Searching crystals that contain lithium for a target transverse speed of sound

The task: find one of 13 crystals that contain lithium whose transverse speed of sound is 3.7 km/s, within 0.1 km/s. We calculate candidates one by one with PET-OMat-S in UPET 0.3.1. We already know the mean atomic mass for each candidate:

<table>
<tr><th>candidate</th><th>structure</th><th>mean atomic mass (u)</th></tr>
<tr><td>Li2FeTe2</td><td>P-4m2</td><td>65</td></tr>
<tr><td>KNaLi2Se2</td><td>P4mm</td><td>39</td></tr>
<tr><td>SrCaLiPt</td><td>Cm</td><td>82</td></tr>
<tr><td>NaLiGa2Se4</td><td>C222_1</td><td>61</td></tr>
<tr><td>Sr4Ca2Li3Pt3</td><td>P1</td><td>86</td></tr>
<tr><td>LiLaGeP2</td><td>Pmmm</td><td>56</td></tr>
<tr><td>LiV2AgO4</td><td>P2/m</td><td>35</td></tr>
<tr><td>Li4Ga4Si3Ge</td><td>P-43m</td><td>39</td></tr>
<tr><td>K2LiFeH6</td><td>P4/mmm</td><td>15</td></tr>
<tr><td>Li2Pd7Pt7</td><td>Cm</td><td>133</td></tr>
<tr><td>Li3AuCl4</td><td>I4/mmm</td><td>45</td></tr>
<tr><td>Li3VO4</td><td>I-42m</td><td>17</td></tr>
<tr><td>NaLiAu2Ge2</td><td>Imm2</td><td>95</td></tr>
</table>

We draw on earlier results for crystals that contain lithium. In these, a higher mean atomic mass mostly means a lower transverse speed of sound. That steers the choice.

1. Candidate one is NaLiGa2Se4. The calculation gives 1.7 km/s.
2. This is too low. So we pick a crystal with a lower mean atomic mass: K2LiFeH6, with 15 u. It gives 3.7 km/s.

That matches the target of 3.7 km/s, and we stop here after two runs.